Goal: find the strain along [0001] under uniaxial stress at which the transverse strain of CdHgSeS (P3m1) is -0.6 %, give or take 0.1 %. The calculations are done with PBEsol+D3 in SIESTA 5.4.2. Runs can only be done at the following settings: -1.6, -0.8, +0.8 and +1.6 %.

We start at -1.6 % and get 0.5 %.

Running +0.8 % next gives -0.3 %. The choice of side comes from the fact that a crystal that is stretched in one direction usually shrinks across it, and the value before it was too high.

A straight line through the last two runs reaches the target at about +1.70 %. The nearest available setting is +1.6 %, which gives -0.6 %.

That lands within the tolerance, so we are done after three runs.